### Finding the biaxial strain in the (001) plane at which FePt3 (Cmmm) reaches a chosen volume per atom

The question is at which biaxial strain in the (001) plane the volume per atom of FePt3 (Cmmm) reaches 15.651 Å³, to within 0.070 Å³. We answer it by calculation with PET-OMat-S in UPET 0.3.1. The calculations are limited to a fixed set of settings, namely 0, +1.5, +3 and +4.5 %, and no values in between are available.

The first run, at 0 %, gives 14.896 Å³. The value so far is too low. Since stretching a crystal usually gives it more volume, the next setting should lie on the side this indicates, and so we take +3 %, which gives 15.457 Å³.

The straight line through the two most recent results crosses the target close to +4.0 %. So we run at +4.5 %, the nearest setting, and get 15.785 Å³. No setting delivers a result within the tolerance. The target of 15.651 Å³ is bracketed by the adjacent settings +3 % and +4.5 %, but neither one is close enough. We therefore report +4.5 %, with 15.785 Å³, as the nearest, and note that a linear estimate puts the target at about +3.9 %.